Target: density equal to 5.4 g/cm³ within 0.1 g/cm³, among 13 crystals that contain sulfur. Method r2SCAN+rVV10, code unnamed, one candidate per run.

For guidance, the known mean atomic mass of every candidate is listed below.

| candidate | structure | mean atomic mass (u) |
|---|---|---|
| Hf4Te3Se3S2 | P3m1 | 116.48 |
| CdCu2SnS4 | I-42m | 60.81 |
| Sn4Te2SeS | Pm | 105.13 |
| TaCu3S4 | P-43m | 62.48 |
| WSnTeS3 | P2_1/m | 87.72 |
| ZnS | P6_222 | 48.72 |
| GaIn3Se3S | Pm | 85.39 |
| ScInGeS | P3m1 | 66.12 |
| CrAlCdS4 | Imma | 45.66 |
| WTeS | R3m | 114.50 |
| Li3PS4 | I-42m | 22.50 |
| Cd4HgS5 | Imm2 | 81.05 |
| ZrWTe2S2 | P-6m2 | 99.06 |

For crystals that contain sulfur, previous results show a trend: higher mean atomic mass, mostly higher density. The choice of candidates follows it.

The first run, for ScInGeS, gives 4.4 g/cm³. Too low. Moving to a higher mean atomic mass, I ran Cd4HgS5 (mean atomic mass 81.05 u) and got 5.4 g/cm³. This crystal meets the target within the tolerance. Total: two runs.